The task is to find, among 8 crystals that contain aluminium, one with an elastic constant C12 of 26 GPa to within 6 GPa. Candidates are calculated one by one with r2SCAN+rVV10 in the unnamed plane-wave code.

Values of the volume per atom from earlier calculations are given for each candidate in the table below.

| candidate | structure | volume per atom (Å³) |
|---|---|---|
| Ba4TaNbAl2O12 | I4/mmm | 12.754 |
| AlOs2Mo | Heusler | 14.197 |
| AlInCu2O4 | P-3m1 | 11.642 |
| GaAlSb2 | P-4m2 | 28.834 |
| MnAl | P4/mmm | 13.276 |
| Al3As2P | P3m1 | 21.937 |
| HfAl2PbO6 | P4/mmm | 10.053 |
| MgHfAl2O6 | P4/mmm | 9.386 |

Among crystals that contain aluminium, a larger volume per atom has mostly gone with a lower elastic constant C12 in earlier results, and the choice is guided by this.

1. The first candidate is HfAl2PbO6, with an elastic constant C12 of 168 GPa.
2. With the result above the target, Al3As2P follows, having a volume per atom of 21.937 Å³, which is larger. Its result is 51 GPa.
3. The value lies above the target, so GaAlSb2, whose volume per atom of 28.834 Å³ is larger, is calculated next, giving 22 GPa.

With the target of 26 GPa met within the tolerance, the search ends here, after three runs, with this crystal.